## Volume per atom of Nb2Cr2C3 (I4/mmm) as a function of biaxial strain in the (001) plane

At what biaxial strain in the (001) plane does the volume per atom of Nb2Cr2C3 (I4/mmm) come to 11.059 Å³, within 0.020 Å³? Calculations with PBEsol in VASP answer this. Results are available solely for 0, +0.8, +1.6 and +2.4 %.

At +2.4 % the result is 11.193 Å³.

The value so far is too high. Since stretching a crystal usually gives it more volume, the next run uses +1.6 %, which gives 11.045 Å³. This meets the target within the tolerance and concludes the search.